**Matching a target bulk modulus within crystals with the cubic Laves structure**

Among 12 crystals with the cubic Laves structure we look for a crystal whose bulk modulus is 65.1 GPa to within 5.0 GPa. Each candidate is calculated separately with PBEsol, using VASP. The table below gives the mean nearest-neighbour distance of every candidate, taken from earlier calculations.

| candidate | mean nearest-neighbour distance (Å) |
|---|---|
| SrCo2 | 2.7379 |
| ZrCr2 | 2.6347 |
| LaMg2 | 3.2460 |
| BaAl2 | 3.1383 |
| NaAs2 | 2.9849 |
| YRh2 | 2.7821 |
| SrRh2 | 2.8515 |
| ZrZn2 | 2.7237 |
| MgAl2 | 2.8528 |
| Cu2Au | 2.5505 |
| NaHg2 | 3.1597 |
| BaPd2 | 2.9535 |

For crystals with the cubic Laves structure, earlier results suggest that a larger mean nearest-neighbour distance usually comes with a lower bulk modulus, so the choice follows that trend. The first candidate is SrRh2. Its bulk modulus comes out as 124.8 GPa. A candidate with a larger mean nearest-neighbour distance should bring the value down. The next one is BaAl2, whose mean nearest-neighbour distance is 3.1383 Å, and it gives 46.8 GPa. Since the value falls short of the target, we turn to a crystal with a smaller mean nearest-neighbour distance, NaAs2 (2.9849 Å). Its result is 55.6 GPa. Joining the last two results by a straight line gives a mean nearest-neighbour distance of about 2.8193 Å for the target. Among those left, MgAl2 is closest, at 2.8528 Å, and it gives 64.7 GPa. Its result lies within the tolerance, so this is the crystal that was looked for.